At what strain along [1-100] under uniaxial stress is the mean nearest-neighbour distance of SiC (P3m1) equal to 1.751 Å, within 0.001 Å? Tersoff calculations in LAMMPS give the answer. Calculations can be done at -2, -1, 0, +1 and +2 % and at no other setting.

First run: -1 %, result 1.746 Å. So far the result is too low. Because stretching a crystal usually moves its atoms apart, the search moves to 0 %, which gives 1.751 Å. The result lies within the tolerance, so no further run is needed.